The mean nearest-neighbour distance of Tl3SbS4 (I-43m) as a function of share of Tl replaced by In

The question here is which share of Tl replaced by In gives Tl3SbS4 (I-43m) a mean nearest-neighbour distance of 2.6886 Å, within 0.0009 Å, and we settled it with PBE calculations in ABINIT 10.8.3. The available runs are restricted to 0, 33.3, 66.7 and 100 %, and intermediate settings were not computed.

Starting at 66.7 %, we obtain 2.6824 Å. As the result is too low and the direction is not yet known, a second run at 33.3 % followed, giving 2.6882 Å. The result falls within the tolerance, so no further runs are needed. In total the search took two runs.